The search concerns Ni (fcc): which strain along [110] under uniaxial stress gives a density of 9.45 g/cm³, within 0.01 g/cm³? It is carried out with PBEsol in VASP. Only the settings -2.25, -1.5, -0.75 and 0 % can be used for runs.

A first run at 0 % gives 9.39 g/cm³. The value so far is too low. Since stretching a crystal usually lowers its density, -0.75 % was run next. It gave 9.42 g/cm³. A straight line through the two latest results meets the target at about -1.50 %. The setting -1.5 % is taken as nearest and gives 9.45 g/cm³. This result lies within the tolerance, so no further runs are needed. Total: three runs.